The question is which pressure brings the mean nearest-neighbour distance of MgSn5O6 (Cm) to 2.0755 Å, within 0.0030 Å. Calculations with r2SCAN+D3(BJ) in VASP 6.6.1 answer it. The available settings are limited to 0, 5, 10 and 20 GPa.

The search begins at 0 GPa, with a result of 2.1102 Å. Pressure usually brings the atoms closer together. With the value too high, the next run uses 10 GPa and gives 2.0774 Å. The target was 2.0755 Å. This result is within tolerance, and the search stops here.